Search for a wanted mean nearest-neighbour distance among crystals that contain selenium

Which of 11 crystals that contain selenium has a mean nearest-neighbour distance of 2.731 Å, within 0.010 Å? To answer this, the mean nearest-neighbour distance is calculated with PBEsol in VASP 6.6.1 for one candidate after another. The following table gives the mean atomic mass of every candidate. These values are known beforehand.

| candidate | structure | mean atomic mass (u) |
|---|---|---|
| Cd4Te3Se | P4/mmm | 113.9 |
| VSe | Cmcm | 65.0 |
| InAgSe2 | P4/nmm | 95.2 |
| Cd3SnTe2Se2 | C2/m | 108.6 |
| Zn2CdTeSe2 | P3m1 | 88.1 |
| CdSnPbSe3 | I4mm | 112.5 |
| NaY3TeSeS3 | P-6 | 65.8 |
| La2TiCuSe6 | Fm-3m | 86.3 |
| Zn6TeSe3S2 | Cm | 68.4 |
| Cd2SeS | Pmc2_1 | 84.0 |
| Mg6Te2SeS3 | Pmm2 | 48.0 |

Since earlier results for crystals that contain selenium mostly pair a higher mean atomic mass with a larger mean nearest-neighbour distance, the mean atomic mass of each candidate serves as a guide to its mean nearest-neighbour distance. The search begins with Zn6TeSe3S2. Its mean nearest-neighbour distance is 2.388 Å. That is too low. A candidate with a higher mean atomic mass is needed, so Cd4Te3Se (113.9 u) comes next and gives 2.891 Å. A linear estimate from the last two results places the target near a mean atomic mass of 99.4 u. The closest remaining candidate is InAgSe2 (95.2 u), which gives 2.730 Å. That value is close enough to 2.731 Å, so this crystal is the one sought, found after three runs.